For SiC (wurtzite), the task is to locate the thickness of a hydrogen-capped film with (10-10) faces that gives a band gap of 2.63 eV, with a tolerance of 0.04 eV. The runs are done with PBEsol in CP2K. These calculations start from structures relaxed with LDA, not with the method used for the properties themselves. The calculations can only be run at the following settings: 5.3, 8, 10.6 and 13.3 Å.

Our first run is at 8 Å. It gives 2.88 eV. This value lies above the target. One run alone does not tell us in which direction to go, so we try 13.3 Å next and obtain 2.49 eV.

Since the results at 8 Å and 13.3 Å bracket the target, we choose 10.6 Å, which lies between them, and obtain 2.63 eV. With this value inside the tolerance, the search is complete after three runs.